Target strain normal to the plane of Al2Ga3InN6 (Cm): scan in biaxial strain in the (001) plane

At which biaxial strain in the (001) plane does Al2Ga3InN6 (Cm) reach a strain normal to the plane of 1.15 %, within 0.20 %? This is determined by calculations with LDA in VASP. Runs exist for -3, -1.5, +1.5 and +3 % only. Other settings are not covered.

A first calculation at +3 % gives -2.45 %.

-1.5 % is chosen next. The value so far is too low, and a crystal that is stretched in a plane usually gets thinner across it. The run with -1.5 % gives 1.21 %.

That lies within the tolerance, so no further runs are made.